Search for a target elastic constant C33 in a set of crystals that contain indium

This brief records a search among 12 crystals that contain indium for an elastic constant C33 of 141 GPa (tolerance 5 GPa). Each candidate is calculated in turn with UPET at the PET-OMAD-S level.

Values of the volume per atom, known from earlier calculations, are listed for all candidates below.

\begin{tabular}{lrr}
\hline
candidate & structure & volume per atom (Å³) \\
\hline
AlIn2AsN2 & I-4m2 & 16.834 \\
InBAs2 & P-4m2 & 20.088 \\
Ga2InAs2N & P3m1 & 20.321 \\
Y3Mg2In & P-3m1 & 26.026 \\
GaIn3N4 & P-4m2 & 14.411 \\
Al2GaInBN5 & R3m & 10.693 \\
AlIn2Sb2P & I-4m2 & 29.465 \\
AlIn2As3 & I-4m2 & 26.325 \\
Al3Ga2In2Sb7 & I-4m2 & 30.413 \\
AlIn6As2P5 & I4mm & 20.843 \\
ZnAlInSe4 & I-4 & 24.839 \\
Al2InSb3 & I-4m2 & 30.817 \\
\hline
\end{tabular}

Previous calculations on crystals that contain indium show that a lower elastic constant C33 is mostly found together with a larger volume per atom. The next candidate is chosen with this in mind. For the first candidate, ZnAlInSe4, the elastic constant C33 comes out as 53 GPa. Being too low, the last result points to a smaller volume per atom. InBAs2, with 20.088 Å³, is calculated next and gives 144 GPa. This crystal therefore meets the requirement, and the search concludes after two runs.